### Finding the share of Te replaced by Se that gives Bi2Te3 (R-3m) a chosen lattice parameter a

PET-MAD-S 1.6+D3(BJ) calculations in UPET 0.3.1 are used to find the share of Te replaced by Se at which the lattice parameter a of Bi2Te3 (R-3m) equals 4.3686 Å to within 0.0100 Å. Runs are available at 0, 16.7, 50, 83.3 and 100 % and at no other settings.

Starting at 100 %, we get a result of 4.1532 Å.

With the starting setting at the edge of what is available and its result below the target, the search can only proceed in one direction. It moves to 83.3 %, where the calculation returns 4.1949 Å.

At 16.7 %, the available setting closest to the linear estimate of 14 % from the last two runs, the result is 4.3421 Å.

Fitting a straight line through the last two runs, we expect the target near 5 %. The closest setting available is 0 %, and there the result is 4.3747 Å.

This is within the tolerance, so the search is complete.